Aim: the share of Te replaced by S that brings the lattice parameter c of AlSiTe (R-3m) to 12.0162 Å, within 0.0500 Å. Method: r2SCAN+rVV10 in the unnamed plane-wave code. I can run the calculations only at the following settings: 0, 25, 50, 75 and 100 %.

I begin with a run at 50 % and obtain 11.8275 Å. The value is below the target, and one run does not show the direction. A second run at 100 % gives 11.0586 Å. I reverse the direction and run at 25 %. It yields 11.8856 Å. The direction was right, but the step too short. At 0 %, further on, the result is 12.0001 Å. The result lies within the tolerance. I end the search after four runs.